We look for the share of As replaced by Sb at which the lattice parameter c of Al4GaAs3P2 (Imm2) reaches 29.2283 Å, within 0.0700 Å, using PBEsol in VASP 6.6.1. Runs can only be done at 0, 16.7, 66.7, 83.3 and 100 %.

We start at 66.7 % and obtain 28.9260 Å. Since the result falls short and a single run cannot show the direction, we probe 0 %. The result is 27.9526 Å.

From a straight line through the two latest results, the target should lie near 87 %. The closest setting, 83.3 %, gives 29.1936 Å. The target of 29.2283 Å is thus met within the tolerance after three runs.